The aim is to find, among 12 films with (11-20) faces, a crystal whose surface energy is 2.194 J/m² within 0.080 J/m². We calculate one candidate after another, using PET-OMat-S in UPET.

The table below gives the mean nearest-neighbour distance for each candidate, as obtained in earlier calculations.

```
candidate,crystal structure,film,mean nearest-neighbour distance (Å)
ZnCdTeSe(11-20),R3m,8.6 Å,2.5452
NiS(11-20),R3m,14.1 Å,2.2034
In5AsP4(11-20),R3m,4.2 Å,2.5316
AlGaIn3Sb5(11-20),R3m,4.5 Å,2.7421
MgAl(11-20),R-3m,9.2 Å,2.8768
ZrHfVN3(11-20),P3m1,6.3 Å,2.0477
AlInAsP(11-20),R3m,16.3 Å,2.4670
InHg(11-20),R-3m,11.1 Å,3.0800
Li(11-20),R-3m,7.7 Å,2.9606
TaSi3C4(11-20),P3m1,4.7 Å,1.8514
Cd5TeSeS3(11-20),R3m,6.4 Å,2.5718
FeNiSi4(11-20),R-3m,7.6 Å,2.3186
```

Previous results for films with (11-20) faces point to a simple trend, in which those with a larger mean nearest-neighbour distance mostly have a lower surface energy. The choice of candidates follows this trend.

ZnCdTeSe(11-20) goes first, with a surface energy of 0.236 J/m². To bring the result up, we choose TaSi3C4(11-20), whose mean nearest-neighbour distance is smaller at 1.8514 Å. The calculation gives 2.208 J/m². With this result inside the tolerance, the search has found its crystal after two runs.